This search looks among 11 crystals that contain cobalt for one whose formation energy equals −1.41 eV/atom, within 0.07 eV/atom. Candidates are calculated one after the other with PBE+U in VASP. Each candidate's mean atomic mass is already known. The table below lists these values.

| candidate | structure | mean atomic mass (u) |
|---|---|---|
| Cs2Ga2Co2O7 | C2/m | 48.86 |
| Ba2DyCoO5 | P2_1 | 64.01 |
| Co3Cu4SbO8 | R-3m | 42.55 |
| EuZn4Co | Pmma | 78.74 |
| Na4CoAuO5 | Cmcm | 38.90 |
| PrCo7O12 | Immm | 37.27 |
| Li2Ti3CoO8 | R-3m | 24.60 |
| FeCo4SbO8 | C2/m | 38.67 |
| Cs2Rb4Co2O5 | P4_2/mnm | 61.97 |
| Na3Li2CoF8 | R-3m | 20.98 |
| Na2CoS2O6 | C2/m | 24.09 |

The choice of candidates is guided by earlier results for crystals that contain cobalt: there, a higher mean atomic mass mostly comes with a higher formation energy.

The search begins with Li2Ti3CoO8, which gives −2.96 eV/atom. The result is below the target. The search therefore moves to a crystal with a higher mean atomic mass, Cs2Rb4Co2O5 (61.97 u), which gives −1.38 eV/atom. That meets the target of −1.41 eV/atom within the tolerance, and the search stops after two runs.